For Ti2InC (P6_3/mmc), runs with PW91 in VASP search for the pressure that brings the mean nearest-neighbour distance to 2.303 Å, within 0.003 Å. At settings other than 0, 3, 6, 9 and 12 GPa, no runs can be done.

First run: 9 GPa, giving 2.314 Å. Next is 12 GPa, chosen because pressure usually brings the atoms closer together and the value so far is too high. It gives 2.302 Å. This falls within the tolerance, so the search for 2.303 Å ends with two runs. For exactly 2.303 Å, interpolation gives about 11.75 GPa.